The aim is to find, among 12 crystals that contain cadmium, a crystal whose minimum direct gap is 2.29 eV within 0.10 eV. Each candidate is calculated in turn with GLLB-SC in GPAW. All crystal structures had previously been relaxed using PBEsol. The mean atomic mass is available for all candidates and appears in the following table.

| candidate | structure | mean atomic mass (u) |
|---|---|---|
| TiCd2SnO6 | R3 | 49 |
| Mg2ZnCdO4 | Pm | 36 |
| CdCO3 | R-3c | 34 |
| MgCdSe2 | R-3m | 74 |
| Cd4TeSe3 | P3m1 | 102 |
| CdHgS2 | R3m | 94 |
| CdPbSe2 | P3m1 | 119 |
| ZnCdTe2 | I-42d | 108 |
| BeCd2HgSe4 | Pmm2 | 94 |
| CdHg2Te3 | C2 | 149 |
| CdPbS2 | Pmn2_1 | 96 |
| CdS | zinc blende | 72 |

Earlier results for crystals that contain cadmium show that those with a higher mean atomic mass mostly have a smaller minimum direct gap. This guides the choice among the candidates.

Starting with BeCd2HgSe4, the result is 1.25 eV. Since the value is too low, CdS is taken next for its lower mean atomic mass of 72 u. The result is 2.36 eV. This value is within the tolerance. The search ends with this crystal, after two runs.